Using LAMMPS with Tersoff, we search for the biaxial strain in the (001) plane that brings the mean nearest-neighbour distance of SiGe3 (P2_1/m) to 2.403 Å within 0.002 Å. The accessible settings are restricted to -2, -1, 0, +1 and +2 %.

The first run, at 0 %, gives 2.410 Å.

-1 % is chosen next because the value is too high and stretching a crystal usually moves its atoms apart. This run gives 2.398 Å.

Neither -1 % nor 0 %, which are neighbours in the set of available settings, reaches the target of 2.403 Å within the tolerance, although their results lie on opposite sides of it. -1 % gives the closest value, 2.398 Å. A linear estimate places the target at roughly -0.6 %.